## Matching a target minimum direct gap within crystals of space group P-4m2

We search among 12 crystals of space group P-4m2 for a crystal with a minimum direct gap of 1.50 eV, within 0.06 eV. We calculate the minimum direct gap for one candidate at a time with rev-vdW-DF2 in CP2K 2026.2.

Earlier calculations give the following values of volume per atom for the candidates.

<table>
<tr><th>candidate</th><th>volume per atom (Å³)</th></tr>
<tr><td>Zn2TeSe</td><td>26.434</td></tr>
<tr><td>CdZnS2</td><td>22.841</td></tr>
<tr><td>CdPbS2</td><td>31.111</td></tr>
<tr><td>GeC3</td><td>8.749</td></tr>
<tr><td>Al2AsP</td><td>22.081</td></tr>
<tr><td>CdSnS2</td><td>30.296</td></tr>
<tr><td>Ga2AsP</td><td>22.153</td></tr>
<tr><td>ZnCdSe2</td><td>26.448</td></tr>
<tr><td>SiC3</td><td>8.058</td></tr>
<tr><td>Al2Ga2SbAs3</td><td>25.220</td></tr>
<tr><td>GaAlP2</td><td>20.813</td></tr>
<tr><td>ZrTi3O8</td><td>12.235</td></tr>
</table>

The choice of candidates follows a trend seen in earlier results for crystals of space group P-4m2. In these, a larger volume per atom usually comes with a smaller minimum direct gap. The first candidate is Zn2TeSe, whose minimum direct gap comes out at 0.69 eV. A smaller volume per atom should raise the result, so we calculate ZrTi3O8, with 12.235 Å³, and find 2.16 eV. A linear estimate from the last two results places the target near a volume per atom of 18.610 Å³. The nearest remaining candidate, GaAlP2 with 20.813 Å³, yields 1.76 eV. The value exceeds the target. We therefore choose Al2Ga2SbAs3, whose volume per atom is larger at 25.220 Å³, and obtain 0.50 eV. A straight line through the last two results puts the target at a volume per atom of about 21.722 Å³. Of the remaining candidates, Al2AsP comes closest (22.081 Å³) and gives 1.51 eV. This makes it the crystal sought, and the search stops here.